The biaxial strain in the (0001) plane is adjusted until the volume per atom of NbN (NiAs type) lies within 0.030 Å³ of 10.439 Å³. Each run uses PBEsol as implemented in the unnamed plane-wave code. The calculations are available only at the following settings: -2, -1, 0, +1 and +2 %.

Starting at +2 %, the calculation returns 10.745 Å³. The last result was too high. The correction follows from the fact that stretching a crystal usually gives it more volume. The next run was made at +1 %. This gave 10.591 Å³. A linear estimate from the last two results points to about 0.0 %. The run at 0 %, the closest available setting, gives 10.437 Å³. With this result, the target of 10.439 Å³ is met within the tolerance. The search is complete.

For reference, the following table gathers the runs in their original order.

| strain (%) | volume per atom (Å³) |
|---|---|
| 2 | 10.745 |
| 1 | 10.591 |
| 0 | 10.437 |